The search varies the pressure until the mean nearest-neighbour distance of CsI (CsCl type) matches 3.620 Å within 0.020 Å, using r2SCAN in GPAW. Only the settings 0, 2, 4 and 8 GPa are available for this search.

The first run, at 0 GPa, gives 3.995 Å. The value so far is too high. Since pressure usually brings the atoms closer together, the search moves to 2 GPa, which gives 3.838 Å. The last two runs, joined by a straight line, point to about 4.8 GPa. The search takes 4 GPa, the nearest available, and obtains 3.741 Å. A straight line through the last two runs reaches the target at about 6.5 GPa. The nearest available setting is 8 GPa, and it gives 3.613 Å. With this result inside the tolerance, the search concludes after four runs.